## Tuning the density of WMoS2O2 (P-6m2) by pressure

Question: at which pressure does the density of WMoS2O2 (P-6m2) reach 7.3 g/cm³, within 0.1 g/cm³? The answer is obtained from PBE+D3(BJ) calculations in VASP 6.6.1. Calculations are available only at 0, 2, 4 and 6 GPa.

At 4 GPa, the calculation yields 7.7 g/cm³. The result is too high. The next setting, 2 GPa, was taken on the side indicated by the fact that pressure raises the density. It gave 7.5 g/cm³. By a linear estimate from the two latest runs, the target lies at about 0.0 GPa. The run is made at 0 GPa, the nearest possible setting, and gives 7.3 g/cm³. This is within the tolerance of the target, and the search ends.